# Screening crystals that contain gallium for maximum zone-centre phonon frequency without LO shift

To find which of 10 crystals that contain gallium has a maximum zone-centre phonon frequency without LO shift of 863.8 cm⁻¹ within 20.0 cm⁻¹, candidates are calculated singly with PBEsol in Quantum ESPRESSO 7.5. The following values of volume per atom come from earlier calculations on the candidates.

| candidate | structure | volume per atom (Å³) |
|---|---|---|
| LaGaO3 | R-3c | 11.711 |
| GaAlSb2 | P3m1 | 28.749 |
| AlGaBiP | P3m1 | 25.453 |
| LiGaO2 | I4_1/amd | 8.702 |
| GaBPN | P3m1 | 11.714 |
| GaPd | P2_13 | 14.505 |
| ScGaN2 | P-4m2 | 12.784 |
| GaBN2 | P3m1 | 8.566 |
| GaCuS2 | I-42d | 18.232 |
| Zn2GaPN4 | I-4 | 10.557 |

Among crystals that contain gallium, a larger volume per atom has mostly gone with a lower maximum zone-centre phonon frequency without LO shift in earlier results. The search uses this to pick the next candidate.

For GaBN2, the first candidate, the maximum zone-centre phonon frequency without LO shift comes out as 1050.3 cm⁻¹. The result exceeds the target. ScGaN2, whose volume per atom is larger at 12.784 Å³, follows and gives 641.6 cm⁻¹. A straight line through the last two points suggests a volume per atom of about 10.491 Å³, so Zn2GaPN4, with 10.557 Å³, is next. It gives 868.7 cm⁻¹. This is the crystal that was looked for, and the search ends.